Runs with PBE in Quantum ESPRESSO 7.5 were used to locate the thickness of a film with (11-20) faces at which the mean nearest-neighbour distance of MgZnO2 (R3m) equals 1.938 Å to within 0.002 Å. The set of possible settings is fixed: 4.9, 6.5, 8.2 and 9.8 Å.

The first run, at 9.8 Å, gives 1.945 Å. The opening run was at the limit of the settings and gave too high a value. All other settings are therefore on the same side, and 6.5 Å came next. It returned 1.921 Å. Since the results at 6.5 Å and 9.8 Å bracket the target, I ran 8.2 Å next, which lies between them. It gives 1.937 Å. That is within the tolerance, so the search stops here.